Using VASP with PBEsol, candidates from 13 crystals that contain aluminium are calculated one by one until one has a formation energy of -1.575 eV/atom within 0.060 eV/atom.

Earlier calculations give the mean nearest-neighbour distance of each candidate:

| candidate | structure | mean nearest-neighbour distance (Å) |
|---|---|---|
| Al8Cu2PtRu | C222 | 2.54 |
| Sc3AlGaN5 | Cm | 2.12 |
| TaAlFe2 | Heusler | 2.53 |
| Al5CoNi4 | P4/mmm | 2.47 |
| Al2InCuO4 | P-6m2 | 1.94 |
| Hf4Al6AgAu | C2/m | 2.76 |
| AlBiO4 | P3_121 | 1.81 |
| LaAl6 | Pm-3m | 2.67 |
| Ta2NbAl6 | C222 | 2.70 |
| ScAl2GaN4 | I-4 | 1.93 |
| AlInAs2 | Pmn2_1 | 2.49 |
| Al3In2Sb4N | R3m | 2.50 |
| AlCo2Rh | Pmmm | 2.52 |

For crystals that contain aluminium, a larger mean nearest-neighbour distance has mostly gone with a higher formation energy in earlier results. The choice is guided by that.

A first calculation, for Al8Cu2PtRu, returns -0.384 eV/atom.

Since the result exceeds the target, Sc3AlGaN5 follows, with a smaller mean nearest-neighbour distance of 2.12 Å, and yields -1.497 eV/atom.

Too high. Turning to a smaller mean nearest-neighbour distance, the next candidate is ScAl2GaN4 (1.93 Å), which gives -1.277 eV/atom.

This time the rule fails: ScAl2GaN4 moves away from the target, so more than mean nearest-neighbour distance is at play. The search proceeds. With the value too high, AlBiO4 is tried next for its smaller mean nearest-neighbour distance of 1.81 Å. Result: -1.543 eV/atom.

The search ends here, after four runs: this crystal meets the target, -1.575 eV/atom.